We look for the biaxial strain in the (001) plane that brings the volume per atom of RuO2 (rutile) to 10.87 Å³, allowing a deviation of 0.02 Å³. The runs are GFN1-xTB calculations carried out in tblite. Here the available settings are 0, +1, +2 and +3 %, and results exist for no others.

At 0 %, the first run gives a value of 10.55 Å³. As the value we have is too low, we use the fact that stretching a crystal usually gives it more volume to decide where to go next. This points to +2 %, for which the calculation gives 10.82 Å³.

The last step went the right way but not far enough, so the next run is at +3 %, further on. It gives 10.94 Å³. Since no further setting lies between +2 % and +3 %, and neither of their results is within the tolerance of the target, no setting satisfies the condition. The closest is +2 %, which gives 10.82 Å³. Linear interpolation between the two results suggests that 10.87 Å³ would be met at about +2.4 %.

Taken together, the runs described so far are these, listed in the order in which they were performed:

| strain (%) | volume per atom (Å³) |
|---|---|
| 0 | 10.55 |
| 2 | 10.82 |
| 3 | 10.94 |